### Identifying a crystal of suitable density among crystals that contain iron

Which of 11 crystals that contain iron has a density of 7.9 g/cm³, within 0.2 g/cm³? The density is calculated with PBEsol in VASP for one candidate at a time. The following table gives the known mean atomic mass of every candidate.

```
candidate,mean atomic mass (u)
Fe2CoPd (Cmcm),69
Fe3Ge (P6_3/mmc),60
Fe2SbTe (P-6m2),90
FeCo2Pd (I4/mmm),70
FeCoNiPd (Pmmm),70
MnFe2PtGe2 (P3m1),84
CaFeO2 (P4/mmm),32
Fe4SeS5 (C2),46
YFeAsO (P4/nmm),59
ScFeO3 (R32),30
Fe3CoPd2 (P3m1),73
```

Earlier results for crystals that contain iron show that those with a higher mean atomic mass mostly have a higher density. This guides the choice of candidates.

1. The first candidate is Fe4SeS5, with a density of 5.7 g/cm³.
2. The result lies below the target. The search therefore moves to FeCo2Pd, whose mean atomic mass is higher at 70 u, and obtains 9.9 g/cm³.
3. The last two results, joined by a straight line, point to a mean atomic mass of about 59 u. YFeAsO, with 59 u, is the closest remaining candidate and gives 6.6 g/cm³.
4. A straight line through the last two results places the target at a mean atomic mass of about 63 u. Of the remaining candidates, Fe3Ge comes closest with 60 u, and it gives 8.7 g/cm³.

Taken together with the rule that guided the search, the results so far place the mean atomic mass of the wanted crystal between 59 u and 60 u. None of the untried candidates has a mean atomic mass in that interval, so the search ends here after four runs. The closest result was that of Fe3Ge, at 8.7 g/cm³.